**Which biaxial strain in the (001) plane brings ZnCdSeS (Pmm2) to the desired strain normal to the plane**

I looked for the biaxial strain in the (001) plane at which ZnCdSeS (Pmm2) has a strain normal to the plane of 1.7 %, allowing 0.2 % either way, using SevenNet-0 in SevenNet 0.13.0. As it stands, we can compute results at -1.6, -0.8, +0.8 and +1.6 % and at no other settings.

The starting point was -1.6 %, where the result was 2.1 %. It is known that a crystal that is stretched in a plane usually gets thinner across it. As the value was too high, the next run used -0.8 %, and the result was 1.1 %. The search ends without a suitable setting. Between the neighbouring settings -1.6 % and -0.8 %, the results enclose 1.7 %, yet both fall outside the tolerance. The nearest is -1.6 %, at 2.1 %, and linear interpolation places the target at roughly -1.28 %.